## Adjusting pressure to reach a target lattice parameter c in Ni2Cu3AgSn2 (R3m)

For Ni2Cu3AgSn2 (R3m), the pressure is varied until the lattice parameter c comes to 21.300 Å within 0.020 Å, with each run calculated by PBE in SIESTA 5.4.2. At present, the calculations can be carried out at 0, 2.5, 5 and 10 GPa only.

At 0 GPa, the first result is 21.529 Å. The value so far is too high. Because pressure usually shortens the lattice parameters, the next run uses 2.5 GPa, which gives 21.401 Å. A straight line through the last two runs reaches the target at about 4.5 GPa. The nearest available setting is 5 GPa, which gives 21.295 Å. This lies within the tolerance, so the search ends here.